The study searches 9 films that contain arsenic for one with a minimum direct gap of 1.62 eV, within 0.06 eV. We compute the minimum direct gap for one candidate after another, using r2SCAN in the unnamed code.

The following table collects the mean nearest-neighbour distance of the candidates, taken from earlier calculations.

| candidate | crystal structure | film | mean nearest-neighbour distance (Å) |
|---|---|---|---|
| In3Sb2As(010) | Imm2 | 13.8 Å | 2.710 |
| Zn7Al7As2P5S7(11-20) | – | 13 Å, As at the surface | 2.304 |
| In3AsP2(11-20) | P3m1 | 6.3 Å | 2.552 |
| Rb3As(0001) | P6_3/mmc | 21.8 Å | 3.546 |
| AlGa2As3(100) | Imm2 | 8.0 Å | 2.432 |
| BAs(110) | zinc blende | 8.5 Å | 2.033 |
| GaInSbAs(11-20) | R3m | 6.6 Å | 2.573 |
| Ga2In3As3P2(11-20) | R3m | 4.1 Å | 2.424 |
| KAg2AsO4(100) | I-42m | 14.7 Å | 1.974 |

The search draws on earlier results for films that contain arsenic, in which the minimum direct gap is mostly smaller where the mean nearest-neighbour distance is larger. Rb3As(0001) comes first and gives 0.43 eV. Since the value lies below the target, we choose a smaller mean nearest-neighbour distance and calculate In3Sb2As(010) (2.710 Å), which gives 0.60 eV. The result falls short of the target. We therefore pick BAs(110), whose mean nearest-neighbour distance is smaller at 2.033 Å, and obtain 1.59 eV. It is the crystal the search is after, so no further candidate is checked.